I want to find the biaxial strain in the (0001) plane at which the minimum direct gap of ScBi2SbTe6 (R3m) reaches 0.38 eV, within 0.01 eV, using PBE+D3(BJ) calculations in VASP. Runs are possible at -1.2, 0, +1.2 and +2.4 % and at no other setting.

Starting at 0 %, I get 0.45 eV. Above target. One run is not enough to choose a direction, so next is +1.2 %, giving 0.38 eV. This is within tolerance, so the search ends after two runs.